I want the biaxial strain in the (0001) plane at which SiC (P6_3mc) has a density of 3.142 g/cm³, to within 0.020 g/cm³. The runs are PET-OMAD-S+D3(BJ) calculations in UPET. I can only run the calculations at -3, -1.5, 0, +1.5 and +3 %.

First run at +1.5 %: 3.187 g/cm³.

Stretching a crystal usually lowers its density. With the current value too high, that points me to +3 %, and the run there gives 3.104 g/cm³.

Search finished with no setting inside the tolerance. +1.5 % and +3 % sit next to each other and their results enclose 3.142 g/cm³. The better of the two is +3 %, giving 3.104 g/cm³. A straight line through both results crosses 3.142 g/cm³ at about +2.3 %.